### Search over thickness of a film with (010) faces for the work function of ZrTiN (Cmmm)

Search over thickness of a film with (010) faces for ZrTiN (Cmmm). Goal: work function = 3.479 eV within 0.008 eV. Runs: PBE, VASP 6.6.1. Runs are available only at 3.8, 7.7, 11.5 and 15.4 Å.

Initial setting 11.5 Å, result 3.324 eV. Low by more than the tolerance. Second point at 3.8 Å: 3.479 eV. The result is close enough to 3.479 eV. Search ends.